The task is to find, among 11 crystals that contain cobalt, a crystal with a degree of spin polarisation near the Fermi level of 47.0 % give or take 2.0 %. We work through the candidates one by one, using LDA in SIESTA. Before these calculations, all structures were relaxed with r2SCAN.

The following table gives the known mean atomic mass for every candidate.

```
candidate              mean atomic mass (u)
Al2Co3Ni2Cu3 (Pm)                     53.88
Co3C (R-3c)                           47.20
MnCoPtGe (F-43m)                      95.40
FeCo3Ni (R3m)                         58.27
CoCu8 (I4/mmm)                        63.03
MnCoAuGe (F-43m)                      95.87
CoNi3 (P6_3/mmc)                      58.75
AlCoAg (half-Heusler)                 64.59
Sr2CoWO6 (I4/m)                       51.40
CoRuMo2 (P3m1)                        87.98
HfCoCu2Se4 (I-42m)                    85.05
```

Earlier results for crystals that contain cobalt show that those with a higher mean atomic mass mostly have a lower degree of spin polarisation near the Fermi level. We use this to guide the choice among the candidates.

1. The search opens with CoNi3, whose calculated degree of spin polarisation near the Fermi level is 78.2 %.
2. The result is above the target. We therefore move to a higher mean atomic mass and try HfCoCu2Se4 (85.05 u), which gives 97.4 %.
3. With HfCoCu2Se4 we ended up further from the target, contrary to the rule of thumb. Clearly mean atomic mass does not decide everything, and we continue. We are too high, which points to a crystal with a higher mean atomic mass. With 95.87 u, MnCoAuGe fits, and it gives 48.3 %.

This crystal matches the target of 47.0 %, so the search ends after three runs.